Which of 13 crystals that contain tin has a band gap of 2.47 eV, within 0.10 eV? To find out, the band gap is calculated with G0W0@PBE in ABINIT 10.8.3 for one candidate at a time. The structures used here are those obtained from a preceding relaxation with PBEsol. Each candidate's mean atomic mass is known beforehand and appears in the table below.

| candidate | mean atomic mass (u) |
|---|---|
| Si2SnC3 (P3m1) | 35.2 |
| NaSnP (P6_3mc) | 57.6 |
| SnSiO4 (Cmmm) | 35.1 |
| SnC (wurtzite) | 65.4 |
| KSnSb (P6_3mc) | 93.2 |
| CsLiSnN2 (P-4m2) | 57.3 |
| SnPbO3 (Amm2) | 74.8 |
| ZrSnO4 (Cmmm) | 45.7 |
| ZrNiSn (half-Heusler) | 89.5 |
| SnO2 (P4_2/mnm) | 50.2 |
| NbCoSn (half-Heusler) | 90.2 |
| TaCoSn (half-Heusler) | 119.5 |
| NaSnAs (P6_3mc) | 72.2 |

Within crystals that contain tin, earlier results show the band gap mostly falling as the mean atomic mass rises, so that a higher mean atomic mass points to a smaller band gap. This guides the selection.

1. For NaSnAs, the first candidate, the calculation gives 0.57 eV.
2. Since the value falls short of the target, the search moves to SnSiO4, whose mean atomic mass of 35.1 u is lower. Its result is 4.06 eV.
3. A linear estimate from the two latest results places the target near a mean atomic mass of 52.0 u. Among the remaining candidates, SnO2 (50.2 u) is closest, and its result is 2.44 eV.

Since this falls within the tolerance, the search is complete and this crystal is the answer.